We want the share of As replaced by Sb at which Al7As4P3 (C2) has a band gap of 1.38 eV, to within 0.02 eV. The runs use PBE in Quantum ESPRESSO 7.5. The available settings are 0, 25, 50, 75 and 100 %. There are no runs at any other setting.

The first calculation, at 100 %, yields 1.20 eV.

We started at one end of the settings and landed too low. So the search continues on the only side left, with 75 %, giving 1.23 eV.

Closer, but not there yet. Further in the same direction, at 50 %, we get 1.31 eV.

A linear estimate from the last two runs gives about 28 %. The closest available setting is 25 %, and it gives 1.38 eV.

This lies within the tolerance of the target, and the search is done.